Calculations with HSE06@PBE in GPAW 26.7.0 were made one candidate at a time to find which of 11 crystals that contain gallium had a band gap of 1.89 eV, with a tolerance of 0.10 eV. The atomic positions and cells had been relaxed with r2SCAN before the present calculations were made.

Already known for all candidates was the mean atomic mass, as shown in the following table.

```
candidate            mean atomic mass (u)
Al3Ga2InN6 (Pm)                     34.94
YGaO3 (Pnma)                        41.33
SrGaSnH (P3m1)                      69.27
GaAs (zinc blende)                  72.32
Al3GaSe6 (Cm)                       62.45
YGaO3 (P6_3/mmc)                    41.33
GaBN2 (P-4m2)                       27.14
Ga2InP3 (Cmc2_1)                    57.86
AlGa2InO6 (R3)                      37.72
Mg2GaAgSe4 (Pmn2_1)                 67.76
AlGaCdS4 (I-4)                      48.19
```

Among crystals that contain gallium, a higher mean atomic mass had mostly gone with a smaller band gap in earlier results. The choice of candidates followed this trend.

The first candidate was GaAs, whose band gap came out at 1.24 eV. Since the result was too low, the search moved to Al3GaSe6, a crystal with a lower mean atomic mass of 62.45 u. Its value was 1.66 eV. A straight line through the two most recent results met the target at a mean atomic mass of about 57.05 u. Since Ga2InP3 came nearest with 57.86 u, it was taken next and gave 1.88 eV. The crystal examined last was accordingly the one being looked for.